The task is to pick, from 15 crystals that contain hydrogen, a crystal with a longitudinal speed of sound of 6.299 km/s within 0.200 km/s. We calculate the longitudinal speed of sound with SevenNet-0 in SevenNet, one candidate at a time. For each candidate the volume per atom is already known from earlier calculations. These values are collected below.

```
candidate                  volume per atom (Å³)
NaHO (Pbcm)                               10.08
NaAgPdH4 (I-4m2)                          11.26
LuHS (P4/nmm)                             14.43
NaLi3H8Cl4O4 (C2/m)                       12.28
CsKGeH6O6 (R3)                            11.47
Na3LiH8Cl4O4 (C2/m)                       13.71
AlHO2 (Pnma)                               7.52
BaInH3 (cubic perovskite)                 16.02
NbHN (Pmn2_1)                              9.58
CrHO2 (Pnma)                               8.59
KMnH3 (cubic perovskite)                  11.36
NaSn2HO5 (Cm)                             13.72
RbMnH3 (cubic perovskite)                 12.69
K2CaH4 (I4/mmm)                           19.78
SrAs2H4O8 (P-1)                           12.37
```

In earlier results for crystals that contain hydrogen, the volume per atom and the longitudinal speed of sound mostly move in opposite directions, those with a larger volume per atom having a lower longitudinal speed of sound. We follow this trend in choosing. Starting with KMnH3, we obtain 4.915 km/s. Since the result is too low, we move to CrHO2, whose volume per atom of 8.59 Å³ is smaller. Its result is 7.495 km/s. Joining the two most recent results by a straight line, the target should lie at a volume per atom of roughly 9.87 Å³. We therefore try NaHO (10.08 Å³) and obtain 5.476 km/s. A straight line through the last two results puts the target at a volume per atom of about 9.47 Å³. Of the remaining candidates, NbHN comes nearest with 9.58 Å³, and it gives 6.348 km/s. It matches the target of 6.299 km/s, and the search stops with this crystal.